# A target band gap among crystals that contain zinc

Among 11 crystals that contain zinc, the task is to find a crystal whose band gap is 5.089 eV to within 0.100 eV. The band gap is calculated with PBEsol0, in VASP, candidate by candidate. Structures come from an earlier relaxation with PBE.

Known values of mean atomic mass for all candidates are as follows.

| candidate | mean atomic mass (u) |
|---|---|
| TiZnO3 (R3c) | 32.25 |
| ZnCdSeS (P3m1) | 72.21 |
| Zn3CdS4 (P-43m) | 54.60 |
| ZnCdPt2F12 (P-1) | 49.75 |
| ZnCdO2 (R3m) | 52.45 |
| ZnHgSeS (R3m) | 94.25 |
| ZnGa2Te4 (I-4) | 102.18 |
| ZnCdSeS (R3m) | 72.21 |
| ZnPbSeS (R3m) | 95.90 |
| MgZn2Cd3O6 (Cm) | 49.02 |
| CaZnPt2F12 (P-1) | 45.22 |

Among crystals that contain zinc, a higher mean atomic mass has mostly gone with a smaller band gap in earlier results. The choice follows this.

A first calculation, for TiZnO3, gives 5.240 eV. Too high, so the search moves to a higher mean atomic mass and takes MgZn2Cd3O6, with 49.02 u. The result is 2.339 eV. The result falls short, so a lower mean atomic mass is tried: CaZnPt2F12, at 45.22 u, gives 5.144 eV. That matches the target of 5.089 eV within the tolerance, so this is the crystal looked for, found after three runs.